## Tuning the lattice parameter a of In2Ag2Au3Sn3 (Pm) by pressure

At which pressure does the lattice parameter a of In2Ag2Au3Sn3 (Pm) reach 5.7669 Å, within 0.0050 Å? We answer this with calculations using r2SCAN in VASP. The available settings are 0, 1.5, 3 and 6 GPa. Values between them cannot be run.

The first run, at 0 GPa, gives 5.8060 Å.

At this point the result is too high. It is known that pressure usually shortens the lattice parameters. Applying this, the next setting is 3 GPa, and the run gives 5.7426 Å.

The linear estimate from the last two runs is about 1.9 GPa. At 1.5 GPa, the nearest available setting, the result is 5.7702 Å.

The value is close enough to the target of 5.7669 Å, so no further run is needed.

The runs described in this section appear in the table below, in the order in which they were carried out.

```
pressure (GPa)   a (Å)
0               5.8060
3               5.7426
1.5             5.7702
```